From a set of 12 crystals of space group P4/mmm, a crystal with a density of 8.24 g/cm³ (tolerance 0.40 g/cm³) is sought. The calculations are carried out with rev-vdW-DF2 in CP2K, for one candidate at a time.

Each candidate is listed below with its previously known mean atomic mass.

```
candidate	mean atomic mass (u)
Hf2SeSCl4	76.23
HfTaB2	95.27
Cs2CaSnBr6	90.40
TiNbPb2O6	65.12
K2PdF4	37.23
K2PdCl4	46.63
CuAu	130.26
K2PdBr4	72.03
ZrNbN2	53.04
Al2CuRu	54.64
Pb2TeSe	155.24
SnPbSe2	120.96
```

In earlier results for crystals of space group P4/mmm, those with a higher mean atomic mass have, for the most part, a higher density. The selection of candidates takes this into account. For the first candidate, HfTaB2, the calculation yields 12.31 g/cm³. With the value too high, Al2CuRu is chosen next for its lower mean atomic mass of 54.64 u. The calculation returns 6.76 g/cm³. From the last two results, a linear estimate suggests a mean atomic mass of about 65.47 u. The nearest candidate still available is TiNbPb2O6, with a mean atomic mass of 65.12 u. It returns 8.22 g/cm³. With this result inside the tolerance, the crystal sought has been found after three runs.